### Finding the strain along [11-20] under uniaxial stress that gives Cd (hcp) a wanted Fermi velocity

The task is to find the strain along [11-20] under uniaxial stress at which the Fermi velocity of Cd (hcp) reaches 11.777 ×10⁵ m/s, within 0.004 ×10⁵ m/s. We answer it with PBE calculations in SIESTA 5.4.2. Calculations are available only at 0, +0.75, +1.5 and +2.25 %, so the answer has to be chosen from among these settings.

A first calculation at +0.75 % yields 11.765 ×10⁵ m/s. The result falls short of the target, and one run cannot tell us which way to go. A second run at +1.5 % gives 11.787 ×10⁵ m/s. Although 11.777 ×10⁵ m/s falls between the results for the neighbouring settings +0.75 % and +1.5 %, neither of them comes within the tolerance, so the search ends without a match. Of the two, +1.5 % comes closest with 11.787 ×10⁵ m/s, and interpolating linearly between them puts the target near +1.16 %.